### Finding the pressure that gives Zr2Fe2AsI (R3m) its wanted lattice parameter c

Calculations with MACE-MPA-0 in MACE tell us at which pressure the lattice parameter c of Zr2Fe2AsI (R3m) equals 20.0349 Å within 0.0300 Å. Only the settings 0, 2.5, 5 and 10 GPa are available for a run, and the search stays within them.

A first run at 0 GPa returns 20.3356 Å. At this point the value is too high. The next run uses 5 GPa, because pressure usually shortens the lattice parameters, and it gives 20.1184 Å. The last step goes the right way but not far enough, so we move on to 10 GPa. It gives 19.9593 Å. The search ends without a setting that fits. The results for the neighbours 5 GPa and 10 GPa enclose the target of 20.0349 Å, but each misses it by more than the tolerance. The best available choice is 10 GPa, which gives 19.9593 Å, while a straight line between the two points reaches 20.0349 Å at about 7.6 GPa.